Calculations with HSE06 in VASP 6.6.1 are used to find the biaxial strain in the (001) plane at which Si2Ge (I-4m2) has a minimum direct gap of 1.259 eV, within 0.010 eV. All structures had previously been relaxed using PBEsol. Runs are restricted to -1, -0.5, 0, +0.5 and +1 %.

A value of 1.195 eV results from the initial run at 0 %. The value lies below the target. To establish the direction, a further run is made at -0.5 %, which gives 1.230 eV.

A straight line through the last two runs reaches the target at about -0.91 %. The nearest available setting, -1 %, gives 1.254 eV. The target of 1.259 eV is thereby met within the tolerance. No further runs are needed.